# Searching tin-doped crystals for a wanted maximum gap near the Fermi level

Using PBE in Quantum ESPRESSO 7.5, the maximum gap near the Fermi level was calculated for one candidate at a time, to find which of 9 tin-doped crystals reaches 1.0 eV, within 0.1 eV.

For reference, here is the distance to the site's neighbours of every candidate, taken from previous calculations.

| candidate | crystal structure | defect | mean distance to neighbours (Å) |
|---|---|---|---|
| BiFeO3 | R3c | Sn-doped, cell of 30 atoms | 2.162 |
| ScAlGa2N4 | P3m1 | Sn-doped, cell of 32 atoms | 2.121 |
| InAlSb2 | R3m | Sn-doped, cell of 28 atoms | 2.729 |
| GaInP2 | P-4m2 | Sn-doped, cell of 32 atoms | 2.565 |
| InHF2 | P4/mmm | Sn-doped, cell of 32 atoms | 1.789 |
| Al3Ga2InN6 | P3m1 | Sn-doped, cell of 36 atoms | 2.115 |
| LiAsF6 | R-3 | Sn-doped, cell of 32 atoms | 1.986 |
| Al3GaSb2P2 | P-4m2 | Sn-doped, cell of 32 atoms | 2.634 |
| AlGaInP3 | P3m1 | Sn-doped, cell of 24 atoms | 2.544 |

Among tin-doped crystals, a larger distance to the site's neighbours has mostly gone with a smaller maximum gap near the Fermi level in earlier results, and the search uses this.

First in line is Sn-doped InAlSb2. Its maximum gap near the Fermi level is 0.2 eV. Below the target, so the search turns to a smaller distance to the site's neighbours. For Sn-doped AlGaInP3, with a distance to the site's neighbours of 2.544 Å, the result is 1.1 eV. The search is finished: this is the crystal that was sought, found after two runs.